The shear modulus of crystals of space group P3m1 that contain nitrogen: locating a target value

The question to be answered is which of 11 crystals of space group P3m1 that contain nitrogen has a shear modulus of 121.32 GPa, within 3.00 GPa. The shear modulus is calculated for one candidate at a time with PET-OMat-S in UPET 0.3.1. The table below lists the formation energy of the candidates, taken from earlier calculations.

| candidate | formation energy (eV/atom) |
|---|---|
| Zr3HfNb2N6 | −1.523 |
| InSiCN | −0.062 |
| Y3Sc2InN6 | −1.472 |
| ScGa2N3 | −0.842 |
| In3SbPN | 0.128 |
| Ga5In3N8 | −0.242 |
| YAlInN3 | −0.760 |
| Zr2NbMo3N6 | −0.838 |
| TiNb2MoN4 | −1.016 |
| TaVN | −0.873 |
| AlGa2AsN2 | −0.286 |

Earlier results for crystals of space group P3m1 that contain nitrogen show a tendency for a higher formation energy to go with a lower shear modulus, and this tendency guides the search.

The first candidate chosen is ScGa2N3. Its shear modulus is calculated as 68.65 GPa.

This is too low, so a crystal with a lower formation energy is taken next: Y3Sc2InN6, whose formation energy is −1.472 eV/atom. It gives 104.65 GPa.

The value lies below the target. A candidate with a lower formation energy is therefore needed, and Zr3HfNb2N6, with −1.523 eV/atom, is calculated, giving 121.75 GPa.

The search is concluded here, as this crystal gives the required value.